## Pressure as a route to a target density in InBSbAs (Pmm2)

Calculations with r2SCAN in VASP 6.6.1 serve to find the pressure that brings the density of InBSbAs (Pmm2) to 6.253 g/cm³, to within 0.020 g/cm³. Calculations are available only at 0, 1.5, 3 and 4.5 GPa, so the answer must be chosen from these settings.

Starting at 0 GPa gives 5.862 g/cm³. The value so far is too low. Since pressure raises the density, the next run uses 1.5 GPa, which gives 5.993 g/cm³.

From a linear estimate based on the last two runs, the target should lie near 4.5 GPa. The run at 4.5 GPa, the nearest available setting, gives 6.240 g/cm³. This agrees with the target of 6.253 g/cm³ within the tolerance, so the search ends after three runs.

The following table summarizes every run in the sequence in which it was carried out.

```
pressure (GPa)  density (g/cm³)
0                         5.862
1.5                       5.993
4.5                       6.240
```